The question is which of 16 crystals that contain molybdenum reaches a formation energy of −2.0637 eV/atom, within 0.0900 eV/atom. We answer it by calculating one candidate after the other with PBE in the unnamed code.

Earlier calculations have already provided the mean nearest-neighbour distance for all candidates. They are collected in the following table.

| candidate | structure | mean nearest-neighbour distance (Å) |
|---|---|---|
| Ti2IrMoSi4 | Pm | 2.4776 |
| CoMo | P4/mmm | 2.5402 |
| WMo3N4 | Fdd2 | 2.1740 |
| In7Mo | Im-3m | 3.1606 |
| CoMoSi2 | P4/mmm | 2.5368 |
| TiNb3Ru5Mo | Pm | 2.6297 |
| NbWMo2 | Heusler | 2.7690 |
| W2MoN3 | I4/mmm | 2.1332 |
| ReMoTe2S2 | Imm2 | 2.5048 |
| MoSi2 | P6_222 | 2.5688 |
| Nb3Mo2N5 | C2/m | 2.1384 |
| WMoO6 | P2_1/m | 1.8161 |
| CsScWMoO8 | P3m1 | 1.9372 |
| NbAlMo2 | Heusler | 2.7544 |
| Al2CuMo2 | I4mm | 2.6714 |
| Nb3Mo2N5 | R-3m | 2.1849 |

A useful guide comes from earlier results for crystals that contain molybdenum. Those with a larger mean nearest-neighbour distance mostly have a higher formation energy, so we pick candidates with this in mind.

First we calculate TiNb3Ru5Mo and find −0.2525 eV/atom. Since we are above the target, we choose a crystal with a smaller mean nearest-neighbour distance. WMoO6, at 1.8161 Å, gives −2.0432 eV/atom. The result for WMoO6, −2.0432 eV/atom, meets the target. Two runs were needed in all.